### Selecting from crystals of space group Imm2 by maximum zone-centre phonon frequency without LO shift

Which of 11 crystals of space group Imm2 has a maximum zone-centre phonon frequency without LO shift of 499 cm⁻¹, to within 10 cm⁻¹? We calculate the maximum zone-centre phonon frequency without LO shift with PBEsol in GPAW, one candidate at a time. The table below lists the mean atomic mass of each candidate, which is already known.

\begin{tabular}{lr}
\hline
candidate & mean atomic mass (u) \\
\hline
Si5Ge & 35.51 \\
TaVN2 & 64.98 \\
TaNbN2 & 75.47 \\
TaNbAs2 & 105.92 \\
ZnHg2Te2S & 125.64 \\
TaNbBi2 & 172.95 \\
TaNbP2 & 83.95 \\
MgHg2Te2S & 118.79 \\
Al3In2P5 & 46.55 \\
AlGaInAs3 & 72.72 \\
TaNbSb2 & 129.34 \\
\hline
\end{tabular}

To choose the next candidate, we use a trend seen in earlier results for crystals of space group Imm2: where the mean atomic mass is higher, the maximum zone-centre phonon frequency without LO shift is mostly lower. The search opens with AlGaInAs3. Its maximum zone-centre phonon frequency without LO shift is 359 cm⁻¹. Since we are below the target, we choose a crystal with a lower mean atomic mass. Si5Ge, at 35.51 u, gives 500 cm⁻¹. That is close enough to the target of 499 cm⁻¹, so this crystal is our answer.